# Finding the pressure that gives MoPbO3 (cubic perovskite) a target density

The task is to find the pressure at which MoPbO3 (cubic perovskite) has a density of 9.00 g/cm³, within 0.01 g/cm³. Calculations with PBE in SIESTA 5.4.2 provide the answer. Only the settings 0, 2, 4 and 6 GPa are available for runs.

Run one uses 4 GPa and returns 9.08 g/cm³. So far the result is too high. We know that pressure raises the density. This tells us which side to search, and the next run uses 0 GPa, which gives 8.90 g/cm³.

From a linear estimate, the target lies at about 2.2 GPa. You run the nearest setting, 2 GPa, which gives 9.00 g/cm³. With this result the search is complete.

The table below lists every run described above, in the order in which they were made.

```
pressure (GPa)  density (g/cm³)
4                          9.08
0                          8.90
2                          9.00
```